**Screen of films with (001) faces that contain oxygen by electron affinity**

This section looks for a crystal among 13 films with (001) faces that contain oxygen whose electron affinity is 3.6 eV, within 0.2 eV. Candidates are calculated one after another with PBEsol in VASP. Listed below is the band gap of the candidates, as found in earlier calculations.

| candidate | crystal structure | film | band gap (eV) |
|---|---|---|---|
| LiNbO3(001) | C2/c | 19.6 Å | 2.77 |
| NbGaO4(001) | P2/c | 12.4 Å | 2.63 |
| RbReO4(001) | I4_1/a | 6.5 Å | 4.30 |
| SnO2(001) | Pbcn | 5.3 Å | 0.96 |
| Sc2SnO5(001) | Cmcm | 5.2 Å | 2.91 |
| GeSnO4(001) | P2_1/c | 7.6 Å | 1.03 |
| NbInO4(001) | P2/c | 10.3 Å | 2.62 |
| MgTiO3(001) | C2/m | 19.1 Å | 2.85 |
| Al2Si2O7(001) | – | 9 Å, Al at the surface | 4.75 |
| Ta3In3Te4O8(001) | – | 8 Å, Te at the surface | 0.15 |
| TeO2(001) | P4_32_12 | 11.2 Å | 3.02 |
| HfSO(001) | P2_13 | 5.6 Å | 2.57 |
| Mg4ZnO5(001) | Immm | 7.5 Å | 1.54 |

Among films with (001) faces that contain oxygen, a larger band gap has mostly gone with a smaller electron affinity in earlier results, and the search uses this as a guide.

A first calculation for Ta3In3Te4O8(001) yields an electron affinity of 4.6 eV.

Too high. The search turns to GeSnO4(001), whose band gap of 1.03 eV is larger, and finds 6.2 eV.

The result for GeSnO4(001) moved away from the target, against the rule of thumb, so band gap is not all that counts. The search goes on. Since the value is above the target, a candidate with a larger band gap is chosen: TeO2(001), at 3.02 eV. Its result is 3.1 eV.

Drawing a straight line through the last two points, the target lies near a band gap of 2.70 eV. The closest candidate left is LiNbO3(001), at 2.77 eV, with a result of 3.5 eV.

This is the crystal that was looked for, so the search ends here.